Calculations with r2SCAN in VASP were run on one candidate at a time to find which of 12 crystals that contain sulfur had a volume per atom of 22.80 Å³, within 0.30 Å³. The candidates and their known mean atomic mass were as follows.

```
candidate     structure  mean atomic mass (u)
La2TiS2N2         P-6m2                  59.7
ZrHfS4             R-3m                  66.3
Mg5ZnTeSe3S2         Pm                  51.3
K2Ag4S3            C2/m                  67.3
KCu4S3           P4/mmm                  48.7
Zn4TeS3            P3m1                  60.7
Ba2CuS3             P-6                  72.4
Cd4SeS3              Pm                  78.1
HfSn3Se4S4          R3m                  81.6
HfSnS4             Pmma                  70.9
Mg3Te2S            C2/m                  60.0
CdHg4S5            Imm2                 107.5
```

Earlier results for crystals that contain sulfur showed that those with a higher mean atomic mass mostly had a larger volume per atom. This guided the choice of candidates. The first calculation, for Ba2CuS3, gave 34.65 Å³. The value was too high. The search moved to a lower mean atomic mass with KCu4S3 (48.7 u), which gave 17.27 Å³. A straight line through the last two results gave about 56.2 u for the mean atomic mass at the target. The candidate left closest to this was La2TiS2N2, at 59.7 u, and it gave 19.07 Å³. Since the last result fell short of the target, HfSnS4 was tried next, as its mean atomic mass of 70.9 u was higher. It gave 24.90 Å³. A straight line through the last two results put the target at a mean atomic mass of about 66.9 u. Of the remaining candidates, K2Ag4S3 came nearest, with 67.3 u, and it gave 22.89 Å³. This crystal was within the tolerance of the target, and the search ended after five runs.